# Memo: pressure needed to reach a target density for TaInAg2O5 (P4mm)

This memo reports a search for the pressure at which TaInAg2O5 (P4mm) has a density of 8.014 g/cm³, to within 0.050 g/cm³. All runs use PBE in VASP. Only the following settings can be checked: 0, 5, 10 and 15 GPa.

The first run, at 0 GPa, gives 7.273 g/cm³. Current result: too low. It is known that pressure raises the density. That points to 5 GPa, which gives 7.667 g/cm³. On a linear estimate the target lies at about 9.4 GPa. Running at the nearest available setting, 10 GPa, yields 8.008 g/cm³. This lies within tolerance of the target of 8.014 g/cm³, and the search ends after three runs.